Calculations with PBEsol, performed with the unnamed plane-wave code, are used to establish at which thickness of a film with (110) faces the ionisation energy of ZnTe (zinc blende) comes to 5.21 eV within 0.01 eV. The settings open to calculation are restricted to 6.4, 10.7, 15 and 19.3 Å.

The starting point is 15 Å, for which 5.13 eV is found. The result lies below the target, and one run does not indicate the direction of change. A second run is therefore made at 10.7 Å, giving 5.15 eV. The target has been approached but not reached, and the next run is accordingly made further on, at 6.4 Å. The result is 5.21 eV. Since this falls within the tolerance, the search is complete, three runs having been made.